# Searching crystals of space group P-43m for a target shear modulus

I ask which of 12 crystals of space group P-43m has a shear modulus of 84.91 GPa, within 3.00 GPa, and calculate the shear modulus one candidate at a time with PET-OMat-S in UPET.

The table gives the volume per atom of every candidate, as obtained in earlier calculations.

\begin{tabular}{lr}
\hline
candidate & volume per atom (Å³) \\
\hline
Ti4PdPt3Ge4 & 17.8 \\
Mg3Cu3Bi4 & 27.6 \\
ScAl3N4 & 11.6 \\
Mg3Cu3As4 & 20.3 \\
Rb4MoS4 & 34.4 \\
Cu4SnN4 & 12.1 \\
Mg3Cu3Sb4 & 24.7 \\
NaLi7Se4 & 19.2 \\
Si3C5 & 9.3 \\
Mg3CdS4 & 23.8 \\
W3SiC4 & 12.4 \\
Sn3As4 & 29.1 \\
\hline
\end{tabular}

For crystals of space group P-43m, earlier results indicate that the shear modulus is mostly lower where the volume per atom is larger. This guides my choice.

The first candidate is Mg3CdS4, for which I obtain 18.74 GPa.

The result falls short of the target. I therefore choose Cu4SnN4, whose volume per atom is smaller at 12.1 Å³, and obtain 51.57 GPa.

With the result below the target, I move to Si3C5, whose volume per atom of 9.3 Å³ is smaller. The calculation gives 204.84 GPa.

Following a straight line through the last two results, the target should lie near a volume per atom of 11.5 Å³. The closest remaining candidate, ScAl3N4 at 11.6 Å³, gives 83.10 GPa.

I therefore take this crystal as the one I was looking for, since its result meets the target within the tolerance. In total I made four runs.